The goal is a crystal with a longitudinal speed of sound of 4.648 km/s, within 0.100 km/s, from a pool of 15 crystals of space group P4/mmm. Calculations with MACE-MPA-0, run in MACE, check the candidates one by one. The following table lists the mean nearest-neighbour distance of the candidates, known from earlier calculations.

```
candidate   mean nearest-neighbour distance (Å)
LaTiSO2                                    2.24
ZrHfSiB                                    2.56
GaCd2Ni3                                   2.60
Ge2SnPbSe4                                 2.96
Ba2ZnHgO4                                  2.20
RbRu2BiO6                                  2.14
HfNbN2                                     2.25
Mg2TaPt3                                   2.78
Na2NbSbO6                                  2.15
K6BiAs                                     3.61
K2TaBiO6                                   2.21
MnNi6Pd5                                   2.59
LaPbBi2                                    3.50
Ti2RuMo                                    2.70
Co2NiIr                                    2.54
```

Earlier results for crystals of space group P4/mmm show that those with a larger mean nearest-neighbour distance mostly have a lower longitudinal speed of sound. This guides the choice of the next candidate. Calculated first, GaCd2Ni3 yields a longitudinal speed of sound of 4.294 km/s. The result lies below the target. We move to a crystal with a smaller mean nearest-neighbour distance, Co2NiIr (2.54 Å), and get 5.623 km/s. The result is too high. Aiming lower, we pick a candidate with a larger mean nearest-neighbour distance, namely MnNi6Pd5 with 2.59 Å, and obtain 5.068 km/s. The search ends without a match. Going by the results so far and the rule that steered the search, the crystal sought should have a mean nearest-neighbour distance between 2.59 Å and 2.60 Å, yet none of the untried candidates falls in that range. The closest result came from GaCd2Ni3, at 4.294 km/s.